For ZrSe2 (Pca2_1), we vary the share of Zr replaced by Hf until the density matches 7.872 g/cm³ within 0.100 g/cm³. All runs use PET-OMAD-S in UPET 0.3.1. The available settings are limited to 0, 25, 50, 75 and 100 %.

Our starting point is 0 %, with a result of 6.144 g/cm³.

Because the first run already sits at the end of the available range and its result is too low, the search continues on the one remaining side with 50 %, which yields 7.271 g/cm³.

The last two runs define a straight line that meets the target at about 77 %. We therefore calculate at 75 %, the nearest option, which gives 7.843 g/cm³.

The result meets the target of 7.872 g/cm³ within the tolerance, so the search stops after three runs.